Selection of crystals that contain chlorine by band gap

Which of 12 crystals that contain chlorine has a band gap of 4.1 eV, within a tolerance of 0.2 eV? To answer this, the band gap is computed for each candidate in turn with LDA in the unnamed code. The formation energies of the candidates are known from previous calculations and are given below.

| candidate | structure | formation energy (eV/atom) |
|---|---|---|
| BaCl2 | Pnma | −2.823 |
| Ba2Cu3Cl2O4 | I4/mmm | −1.757 |
| Cs2Pb2I3Cl3 | Pmmm | −1.454 |
| Cs2Pb2Br3Cl3 | Pmmm | −1.579 |
| CsPbBr2Cl | P4/mmm | −1.551 |
| TaAsCl | R3m | −0.636 |
| Sr4ICl7 | Pm | −2.662 |
| Rb2TeCl6 | Fm-3m | −1.489 |
| Na2BrCl | R-3m | −1.885 |
| BaBiClO2 | Cmcm | −2.286 |
| Ba2Cl2O | Ibam | −2.875 |
| Pb4ICl7 | Pm | −1.284 |

The choice of candidates rests on earlier findings for crystals that contain chlorine, according to which their formation energies and band gaps mostly vary in opposite directions. For BaBiClO2, the first candidate, the band gap is found to be 3.3 eV. Because this value is below the target, the next calculation concerns Sr4ICl7, whose formation energy is lower, at −2.662 eV/atom. It returns 4.0 eV. Accordingly, this is the crystal sought, and no further candidates need to be examined.